## Which of the crystals that contain mercury comes closest to the wanted volume per atom

The search concerns 12 crystals that contain mercury. The aim is to find one with a volume per atom of 29.97 Å³ ± 0.60 Å³, calculating the candidates one at a time with PBE+D3(BJ) in VASP.

Known values of mean atomic mass for the candidates are listed below.

```json
[
  {"candidate": "HgTe (P3_221)", "mean atomic mass (u)": 164.09},
  {"candidate": "Zn2HgBiP (P4mm)", "mean atomic mass (u)": 114.26},
  {"candidate": "HgPbO2 (Pmma)", "mean atomic mass (u)": 109.95},
  {"candidate": "Zn2HgSbP (P4mm)", "mean atomic mass (u)": 96.82},
  {"candidate": "HgS (wurtzite)", "mean atomic mass (u)": 116.33},
  {"candidate": "HgF2 (rutile)", "mean atomic mass (u)": 79.53},
  {"candidate": "ZnHgSe2 (P3m1)", "mean atomic mass (u)": 105.98},
  {"candidate": "Hg2PbI6 (R3m)", "mean atomic mass (u)": 152.20},
  {"candidate": "CdHgS2 (P3m1)", "mean atomic mass (u)": 94.28},
  {"candidate": "HgSiSb2 (R3m)", "mean atomic mass (u)": 118.05},
  {"candidate": "Hg3B2O6 (R-3c)", "mean atomic mass (u)": 65.40},
  {"candidate": "CuHgS2 (P-6m2)", "mean atomic mass (u)": 82.06}
]
```

Among crystals that contain mercury, a higher mean atomic mass has mostly gone with a larger volume per atom in earlier results. The choice of candidates follows this.

Starting with CuHgS2, the result is 21.19 Å³.

A value below the target calls for a higher mean atomic mass. The choice is HgSiSb2, whose mean atomic mass is 118.05 u, and its result is 29.92 Å³.

This crystal is the one sought, and the search ends.